How the share of Sb replaced by P sets the maximum zone-centre vibration frequency of GaSb (zinc blende)

Using VASP with PBEsol, we search for the share of Sb replaced by P at which the maximum zone-centre vibration frequency of GaSb (zinc blende) comes to 349 cm⁻¹ within 5 cm⁻¹. Runs are only possible at the following settings: 0, 25, 50, 75 and 100 %.

Our first run is at 25 % and gives 307 cm⁻¹.

That falls short of the target, but with one point we cannot say which way to move. A run at 75 % gives 335 cm⁻¹.

A straight line through the last two runs reaches the target at about 100 %. The nearest available setting is 100 %, which gives 359 cm⁻¹.

The search ends without a setting that meets the tolerance. The target of 349 cm⁻¹ lies between the results for 75 % and 100 %, two neighbouring settings, but neither is close enough. The nearer of the two is 100 %, with 359 cm⁻¹, and a straight line between the two results reaches the target at about 90 %.

The table below lists all of these runs in the order in which they were made.

| share replaced (%) | max. vibration at Γ (cm⁻¹) |
|---|---|
| 25 | 307 |
| 75 | 335 |
| 100 | 359 |